## Selecting a crystal from the films with (110) faces by its electron affinity

We sought which of 10 films with (110) faces has an electron affinity of 4.208 eV, within 0.080 eV, calculating the electron affinity one candidate at a time with rSCAN in VASP. Prior to these calculations, all structures were relaxed with PBE.

Table entries below give the band gap of each candidate as known from earlier calculations.

```json
[
  {"candidate": "CdS(110)", "crystal structure": "zinc blende", "film": "8.4 Å", "band gap (eV)": 2.020},
  {"candidate": "SiGe(110)", "crystal structure": "zinc blende", "film": "21.8 Å, H-capped", "band gap (eV)": 1.008},
  {"candidate": "Na2Se(110)", "crystal structure": "antifluorite", "film": "19.4 Å", "band gap (eV)": 2.363},
  {"candidate": "AlAs(110)", "crystal structure": "–", "film": "10 Å, As at the surface", "band gap (eV)": 1.109},
  {"candidate": "PbS(110)", "crystal structure": "rock salt", "film": "8.5 Å", "band gap (eV)": 1.656},
  {"candidate": "AlSb(110)", "crystal structure": "zinc blende", "film": "19.8 Å", "band gap (eV)": 0.902},
  {"candidate": "Al5As3P2(110)", "crystal structure": "–", "film": "10 Å, P at the surface", "band gap (eV)": 1.123},
  {"candidate": "Al3PN2(110)", "crystal structure": "Cmc2_1", "film": "15.1 Å", "band gap (eV)": 2.820},
  {"candidate": "MgTe(110)", "crystal structure": "zinc blende", "film": "11.5 Å", "band gap (eV)": 2.853},
  {"candidate": "LiBO2(110)", "crystal structure": "I-42d", "film": "4.5 Å", "band gap (eV)": 5.802}
]
```

The choice among the candidates is guided by earlier results for films with (110) faces, in which a larger band gap mostly came with a smaller electron affinity. For the first candidate, Na2Se(110), the calculation gives 2.510 eV. The value lies below the target, and the next candidate, SiGe(110), has a smaller band gap of 1.008 eV. It yields 3.621 eV. As the result is too low, AlSb(110) was taken next because of its smaller band gap, 0.902 eV, and it gives 4.202 eV. Since this lies within the tolerance, this crystal is the one that was looked for, and three runs were needed in all.